### How the biaxial strain in the (0001) plane can bring Al (P6_3/mmc) to a wanted Fermi velocity

This part of the report searches for the biaxial strain in the (0001) plane that gives Al (P6_3/mmc) a Fermi velocity of 12.930 ×10⁵ m/s, within 0.006 ×10⁵ m/s, based on calculations with LDA in GPAW 26.7.0. Only the settings 0, +0.75, +1.5 and +2.25 % were available for the runs.

A first run was made at 0 % and gave 13.044 ×10⁵ m/s.

Run one used an end setting and came out too high. That leaves settings on one side only. Next is +0.75 %, which gives 13.012 ×10⁵ m/s.

Drawing a straight line through the last two results, the target would be reached at about +2.67 %. The closest setting available is +2.25 %, and it gives 12.930 ×10⁵ m/s.

This meets the target of 12.930 ×10⁵ m/s within the tolerance, which brought the search to an end.